Here I looked for the strain along [110] under uniaxial stress that gives Si (diamond) a uniaxial stress of −2.47 GPa, allowing a deviation of 0.30 GPa. All runs used SCC-DFTB in DFTB+. Keep in mind that we can only run the calculations at -2, -1, +1 and +2 %, so the answer has to be one of those settings.

I started at +1 %, which gives 1.58 GPa. The current result is too high, and more stretching needs more tensile stress. Putting those two together, the next setting to try was −2 %. It gave −3.30 GPa. Now the target is caught between −2 % and +1 %, so −1 % comes next. It gives −1.62 GPa. Neither −2 % nor −1 % gives a value within the tolerance, although the target of −2.47 GPa lies between their results and they are adjacent settings. The closest is −2 %, with −3.30 GPa. A linear estimate places the target at about −1.5 %.

Here are the same runs again as a table, in the order they were done.

```
strain (%),uniaxial stress (GPa)
1,1.58
-2,-3.30
-1,-1.62
```